## Determination of the biaxial strain in the (0001) plane at which AlGa2N3 (R3) attains a specified volume per atom

Which biaxial strain in the (0001) plane gives AlGa2N3 (R3) a volume per atom of 11.60 Å³, to a tolerance of 0.03 Å³? Runs with PBE in the unnamed plane-wave code settle the question. Only the settings -1.2, 0, +1.2 and +2.4 % may be used for the runs.

The search begins at +2.4 %, which gives 11.80 Å³. The value so far is too high. Since stretching a crystal usually gives it more volume, the next setting is +1.2 %, which gives 11.59 Å³.

The search concludes at +1.2 %, where the value of 11.59 Å³ satisfies the target of 11.60 Å³, after two runs. Interpolated between the calculated points, a value of exactly 11.60 Å³ lies at about +1.26 %.